**The shear modulus of crystals of four elements and how to select by it**

Using SevenNet-l3i5 calculations in SevenNet 0.13.0, one crystal at a time, we look among 11 crystals of four elements for a shear modulus of 99.14 GPa, within 3.00 GPa. The formation energy of every candidate is already known from earlier calculations, and the values are collected in the following table.

| candidate | formation energy (eV/atom) |
|---|---|
| TiTa2CrW2 (C2/m) | -0.1060 |
| TiSn3Se4S4 (C2/m) | -0.5520 |
| Ti2Nb3VN6 (P3m1) | -1.2037 |
| CaSn2PbO6 (P4/mmm) | -1.7061 |
| ZrHfGe2O8 (I-4) | -2.5473 |
| TaNbAg2O6 (Fm-3m) | -1.8541 |
| Sr2NbAlO6 (P4/mmm) | -2.8965 |
| Mg2Cd3Te4Se (Cm) | -0.6767 |
| NbRuPb2O6 (P4/mmm) | -1.4901 |
| Sc2TaNbRu4 (P4/mmm) | -0.5815 |
| Mg3Zn3W2N8 (Pm) | -0.6039 |

For crystals of four elements, earlier results indicate that formation energy and shear modulus mostly run against each other. A higher formation energy tends to mean a smaller value of shear modulus, and we let this steer the search. First we calculate CaSn2PbO6 and obtain a shear modulus of 77.69 GPa. This is too low, so we turn to a crystal with a lower formation energy: ZrHfGe2O8, whose formation energy is -2.5473 eV/atom. It gives 83.80 GPa. Since the result is too low, we choose Sr2NbAlO6, whose formation energy of -2.8965 eV/atom is lower. The calculation gives 97.06 GPa. We have therefore found the crystal we were looking for, after three runs in total.